The minimum direct gap of AlIn5P6 (Pm) as a function of biaxial strain in the (001) plane

The aim is to find the biaxial strain in the (001) plane that brings the minimum direct gap of AlIn5P6 (Pm) to 0.821 eV within 0.006 eV, using PBE calculations performed in VASP 6.6.1. The available runs are restricted to the settings -2, -1, 0, +1 and +2 %.

The search starts at 0 %, where the result is 0.766 eV.

This is below the target, and a single run does not show in which direction to move. A second run is therefore made at -2 %. It gives 0.818 eV. The value is within the tolerance of the target, so the search stops here, after two runs in total.